The aim of this search is to find the pressure at which the lattice parameter a of TiSi2O6 (C2) reaches 9.15 Å, within 0.04 Å. The question is answered with PBE calculations in CP2K 2026.2. The calculations are possible at the settings 0, 2.5, 5, 7.5 and 10 GPa and at no others.

The initial run is made at 0 GPa and gives 9.43 Å. So far the value is too high. Since pressure usually shortens the lattice parameters, the next setting should lie on the side that corrects this, and 5 GPa was chosen. It gave 8.93 Å.

The last two runs define a straight line that crosses the target at about 2.8 GPa. Of the available settings, 2.5 GPa is closest, and it yields 9.15 Å. This is close enough to the target to end the search, which took three runs in total.

The runs discussed so far are summarised in the table below, which keeps the order in which they were performed.

| pressure (GPa) | a (Å) |
|---|---|
| 0 | 9.43 |
| 5 | 8.93 |
| 2.5 | 9.15 |